This section describes how I searched 11 crystals that contain tellurium for a density of 7.1 g/cm³ (within 0.2 g/cm³), computing the density for each candidate in turn with PET-MAD-S 1.6 in UPET.

The following table lists the mean atomic mass of each candidate, which was known before the search.

```
candidate    structure  mean atomic mass (u)
Ga2Te3              Cc                   104
Mg3TeS2           P31m                    44
CdHg3Te3S          R3m                   141
SnPb4Te5          R-3m                   159
LiSbTe2           R-3m                    96
ScGeBiTe2S2       Imm2                    92
Mg2TeS              Cm                    52
Ba3Hf2Te7       I4/mmm                   139
K3TeH            Pm-3m                    49
Sn6Te2Se3S        C2/m                   103
Sb2Te3            Immm                   125
```

In earlier results for crystals that contain tellurium, the ones whose mean atomic mass is higher mostly have a density that is higher. This trend, which I apply only within crystals that contain tellurium, guided the choice. The first candidate is Sn6Te2Se3S, whose density comes out as 6.0 g/cm³. Since the result falls short of the target, the next candidate has a higher mean atomic mass. I took Sb2Te3 (125 u) and obtained 6.5 g/cm³. From a linear estimate based on the last two results, the target corresponds to a mean atomic mass near 151 u. The closest remaining candidate is SnPb4Te5, with 159 u. Its result is 7.6 g/cm³. Drawing a straight line through the two most recent results gives a mean atomic mass of roughly 144 u. I therefore calculated CdHg3Te3S (141 u), the nearest candidate left, and obtained 7.1 g/cm³. With this result, the crystal meets the target value 7.1 g/cm³, and no further candidates were needed.